**Screening crystals of four elements for a given maximum zone-centre phonon frequency without LO shift**

Among 10 crystals of four elements, one with a maximum zone-centre phonon frequency without LO shift of 814.99 cm⁻¹, within 20.00 cm⁻¹, is sought. Calculations use MACE-MPA-0 in MACE 0.3.16, for one candidate at a time. The table below gives the known mean atomic mass of each candidate.

| candidate | mean atomic mass (u) |
|---|---|
| LaNiIrAs2 (P4/nmm) | 108 |
| HfRuPb2O6 (Fm-3m) | 79 |
| TiNbVN3 (P3m1) | 39 |
| Al3AsPN (Cm) | 33 |
| Ca2LaIrO6 (R-3) | 51 |
| Li2TaOsSe6 (R3) | 86 |
| Ba2TiSiO6 (Fm-3m) | 45 |
| SiGe2SnO8 (Pm) | 35 |
| Al2Ga3Sb3As2 (R3m) | 78 |
| Si6Ge3SnC4 (R3m) | 40 |

The choice follows a trend seen in earlier results for crystals of four elements. Those with a higher mean atomic mass mostly have a lower maximum zone-centre phonon frequency without LO shift.

The first candidate is Li2TaOsSe6. Its maximum zone-centre phonon frequency without LO shift comes out at 309.20 cm⁻¹. The value falls short of the target. A lower mean atomic mass is called for. SiGe2SnO8 has 35 u and gives 820.61 cm⁻¹. The crystal matches the target within the tolerance. The search ends.